## Finding the pressure at which K2WO4 (C2/m) reaches the wanted mean nearest-neighbour distance

My goal was a mean nearest-neighbour distance of 2.015 Å for K2WO4 (C2/m), within 0.003 Å, by adjusting the pressure. I did the calculations in VASP at the PBEsol level. The settings available to me are 0, 3, 6, 9 and 12 GPa, and nothing in between.

I began with 6 GPa, which gave 2.006 Å. The last result was too low, and since pressure usually brings the atoms closer together, 3 GPa was the sensible next setting. That run gave 2.017 Å. This is close enough to 2.015 Å, and the search ended with that run.